Among 10 crystals that contain mercury, we are looking for one with a density of states near the Fermi level of 0.39 states/eV per atom, within 0.02 states/eV per atom. We compute the density of states near the Fermi level for one crystal after another, using optB86b-vdW in VASP 6.6.1. These calculations use structures that were relaxed with a different method, r2SCAN.

The table below gives the mean atomic mass of each candidate, which we know in advance.

| candidate | structure | mean atomic mass (u) |
|---|---|---|
| Hg4Te2SeS | C2/m | 146 |
| TlHgBr3 | cubic perovskite | 129 |
| KHgBr3 | cubic perovskite | 96 |
| TiHg | P4/nmm | 124 |
| Hg3SnTe2S2 | P4/mmm | 130 |
| CsHgBr3 | cubic perovskite | 115 |
| ZnHgTeS | R3m | 106 |
| RbHgBr3 | cubic perovskite | 105 |
| Sr2HgPt | R3m | 143 |
| HgPb2 | I4/mcm | 205 |

Earlier results for crystals that contain mercury show that those with a higher mean atomic mass mostly have a higher density of states near the Fermi level, and we use this to guide the choice. We begin with CsHgBr3. The calculation gives 0.19 states/eV per atom. As the result falls short of the target, Hg3SnTe2S2, with a higher mean atomic mass of 130 u, is calculated next and gives 0.39 states/eV per atom. That settles it: this is the crystal we were looking for, found after two runs.